I searched for the strain along [110] under uniaxial stress at which the volume per atom of Zr3GeO8 (I-42m) is 10.945 Å³, give or take 0.009 Å³, using PET-MAD-S 1.6 in UPET. For the setting itself, the options are limited to -2, -1, 0, +1 and +2 %.

The run at +1 % came first, with 11.037 Å³.

With the current value too high, and given that stretching a crystal usually gives it more volume, the sensible next step was -1 %. It produced 10.949 Å³.

This lands close enough to the target of 10.945 Å³, and the search ended after two runs.